### Setting the mean nearest-neighbour distance of CsPbBr3 (cubic perovskite) by variation of share of Br replaced by Cl

Calculations with PBEsol, performed in VASP 6.6.1, were used to establish at which share of Br replaced by Cl the mean nearest-neighbour distance of CsPbBr3 (cubic perovskite) came to 3.18 Å within a tolerance of 0.01 Å. Only the settings 0, 16.7, 66.7, 83.3 and 100 % were accessible to the calculations.

A first calculation was carried out at 16.7 % and gave 3.13 Å. Being too low, the result called for a second run, since one run alone did not indicate the direction. At 83.3 %, the value was 3.05 Å. Since the previous step moved away from the target, the setting was changed to 0 %, on the opposite side. The result was 3.18 Å. This value satisfied the tolerance set for the target, and the search finished after three runs in total.